The aim was to find the biaxial strain in the (0001) plane for which the density of MgZnSe2 (P6_3mc) equals 4.196 g/cm³ to within 0.009 g/cm³. To this end, LDA calculations were run with VASP 6.6.1. Only the settings 0, +1.2, +2.4 and +3.6 % can be used for the runs.

A first calculation was made at 0 %, yielding 4.373 g/cm³. So far the result is too high. It is known that stretching a crystal usually lowers its density. Accordingly, +1.2 % is chosen as the next setting, and 4.311 g/cm³ is obtained.

A linear estimate from the two most recent runs gives about +3.4 %. Since +3.6 % is the nearest available setting, it was used. The result was 4.193 g/cm³. This lies within the tolerance, and the search is ended.